Finding the biaxial strain in the (11-20) plane that gives AlInAs2 (P3m1) a chosen minimum direct gap

Our question is at what biaxial strain in the (11-20) plane the minimum direct gap of AlInAs2 (P3m1) reaches 0.62 eV, allowing a tolerance of 0.01 eV. To answer it, we run calculations with PBEsol in FLEUR. The geometry of each crystal was taken from a previous relaxation, which used HSE06 as its method. Only -3, -2, -1 and 0 % are available as settings for the runs, and any answer must be chosen from among them.

To get started, we calculate at 0 % and obtain 0.51 eV.

Since the first run sat at the edge of the available settings and its value was too low, all remaining candidates lie on one side. Of these, -1 % comes next, and it gives 0.57 eV.

Using a straight line through the last two points, we estimate that the target lies at about -1.8 %. The run at -2 %, the nearest available setting, yields 0.62 eV.

The result lies within the tolerance, which means the search is finished. Reaching 0.62 eV took three runs.